**Candidates among crystals that contain aluminium for a required band gap**

Among 12 crystals that contain aluminium, the one with a band gap of 0.45 eV, within 0.10 eV, was sought. The band gap was calculated for one candidate at a time with PBE in VASP.

The candidates are listed below together with their mean nearest-neighbour distance, as determined in earlier calculations.

```
candidate             mean nearest-neighbour distance (Å)
Li3AlMo2As2O14 (P-1)                                1.800
AlMo (Cmmm)                                         2.702
AlInSn4P2 (P-6m2)                                   2.848
AlGaSbN (R3m)                                       2.126
Al4GaSb5 (Cm)                                       2.696
Al5InN6 (R32)                                       1.922
ZnAl3 (Cu3Au type)                                  2.843
Al3In2As4P (Cm)                                     2.478
AlCu6Bi (Pmm2)                                      2.572
Al2Ga2SiO8 (Cm)                                     1.810
Al2Cd3SnO8 (Cm)                                     2.002
AlIn3As2P2 (Fmm2)                                   2.496
```

The selection was guided by earlier results for crystals that contain aluminium, in which a larger mean nearest-neighbour distance is mostly accompanied by a smaller band gap.

A value of 2.83 eV was obtained for the first candidate, Li3AlMo2As2O14.

This result is too high, so a candidate with a larger mean nearest-neighbour distance was taken next: AlCu6Bi, with a mean nearest-neighbour distance of 2.572 Å. It gave 0.00 eV.

According to a linear estimate, a mean nearest-neighbour distance of about 2.449 Å is required. The nearest candidate left is Al3In2As4P, at 2.478 Å, which gave 0.83 eV.

A straight line through the last two results places the target at a mean nearest-neighbour distance of about 2.521 Å. Of the remaining candidates, AlIn3As2P2 comes nearest (2.496 Å), and it gave 0.45 eV.

Since the result corresponds to the target of 0.45 eV, this crystal was taken as the one sought.